Which of 10 crystals of space group Pmm2 that contain tellurium has a formation energy of -0.29 eV/atom, within 0.01 eV/atom? I calculate the formation energy with SevenNet-0 in SevenNet 0.13.0, one candidate at a time. I list the known mean atomic mass for each candidate here.

| candidate | mean atomic mass (u) |
|---|---|
| ZnCdHg2Te4 | 136.2 |
| Cd2Hg2Te3Se | 136.0 |
| Cd8Te3Se3S2 | 98.9 |
| K2Al2TeSO2 | 40.5 |
| ZnHg2PbTe4 | 148.0 |
| ZnCd2TeSeS | 88.1 |
| Mg2Hg2Te3Se | 113.9 |
| MgZn2Te3 | 89.6 |
| Zn2Hg2Te3Se | 124.2 |
| Zn8Te3Se3S2 | 75.4 |

I choose the candidates using a trend from earlier results: among crystals of space group Pmm2 that contain tellurium, the formation energy is mostly higher where the mean atomic mass is higher.

1. Starting with Cd8Te3Se3S2, I find -0.45 eV/atom.
2. This is too low, so I take a crystal with a higher mean atomic mass next: Mg2Hg2Te3Se, whose mean atomic mass is 113.9 u. It gives -0.56 eV/atom.
3. This does not follow the rule of thumb: the result for Mg2Hg2Te3Se is further from the target. So mean atomic mass is not everything, and the search goes on. Since the value is too low, I move to ZnCdHg2Te4, whose mean atomic mass is higher at 136.2 u. The result is -0.33 eV/atom.
4. Since the value is too low, I move to ZnHg2PbTe4, whose mean atomic mass is higher at 148.0 u. The result is -0.29 eV/atom.

It matches the target of -0.29 eV/atom within the tolerance, so this is the crystal I was looking for.